We are looking for a crystal with an elastic constant C12 of 144.6 GPa, give or take 2.0 GPa, among 11 crystals of space group P3m1 that contain silicon. Each candidate is calculated in turn with SevenNet-0, using SevenNet 0.13.0. Earlier calculations give the following values of formation energy for the candidates.

| candidate | formation energy (eV/atom) |
|---|---|
| Si3GeSn2C4 | 0.25 |
| Si3Sn2C5 | 0.30 |
| TiCoNiSi6 | -0.40 |
| CoNiPtSi6 | -0.44 |
| TiSi3C4 | -0.28 |
| Ni3Si5Sb | -0.33 |
| TaSi2C3 | -0.20 |
| ZrSi5C6 | -0.20 |
| Ni3Si5Bi | -0.29 |
| Ni3Si5As | -0.34 |
| NiPdSi | -0.50 |

As a guide: in earlier results for crystals of space group P3m1 that contain silicon, a higher formation energy usually came with a lower elastic constant C12.

The calculation for ZrSi5C6, the first candidate, gives 138.7 GPa.

As the result is below the target, the next candidate should have a lower formation energy. TiSi3C4, at -0.28 eV/atom, comes out at 139.1 GPa.

The value falls short, so we pick Ni3Si5Sb, with a lower formation energy of -0.33 eV/atom. Result: 96.4 GPa.

The result for Ni3Si5Sb moved away from the target, against the rule of thumb, so formation energy is not all that counts. The search goes on. Since that is too low, CoNiPtSi6 is run next for its lower formation energy (-0.44 eV/atom). It gives 144.7 GPa.

This is the crystal we were looking for, so the search stops here.